**The ionisation energy of films that contain lutetium: a screening study**

Calculations with r2SCAN in VASP are made one candidate at a time to find which of 9 films that contain lutetium has an ionisation energy of 6.938 eV, within 0.200 eV. The crystal structures had been relaxed beforehand with PBEsol. The band gap of each candidate is known from earlier calculations and is listed below.

| candidate | crystal structure | film | band gap (eV) |
|---|---|---|---|
| LaLuY2O6(010) | – | 8 Å, Lu at the surface | 3.09 |
| Lu2Si2O7(110) | C2/m | 15.8 Å | 4.84 |
| LuTaO4(010) | P2/c | 10.8 Å | 4.56 |
| LuNiSb(110) | half-Heusler | 4.4 Å | 0.25 |
| LaLuCO(11-20) | R3m | 7.1 Å | 0.86 |
| LuScNi2Sb2(11-20) | R3m | 4.3 Å | 0.40 |
| LuF3(10-10) | P-3m1 | 16.5 Å | 7.94 |
| Lu2O3(0001) | P-3m1 | 16.9 Å | 4.80 |
| LuVO4(110) | I4_1/amd | 9.9 Å | 3.02 |

As a guide, earlier data on films that contain lutetium show that the ionisation energy is mostly higher for those whose band gap is larger.

1. First, LuF3(10-10) is calculated. Its ionisation energy is 9.548 eV.
2. The result is too high. The next candidate, Lu2Si2O7(110), has a smaller band gap (4.84 eV) and gives 6.976 eV.

This matches the target within the tolerance, so this crystal is the one sought.